For Nb3VO8 (Cmmm), we look for the biaxial strain in the (001) plane giving a volume per atom of 12.072 Å³, accepting results within 0.020 Å³. The calculations use PET-OMat-S in UPET. No intermediate settings are available, as runs are limited to -3, -2, -1 and 0 %.

A first calculation at -1 % returns 11.961 Å³.

At this point the result is too low. It is known that stretching a crystal usually gives it more volume, so the search moves to 0 %, obtaining 12.076 Å³.

As this falls within the tolerance, the search is complete after two runs.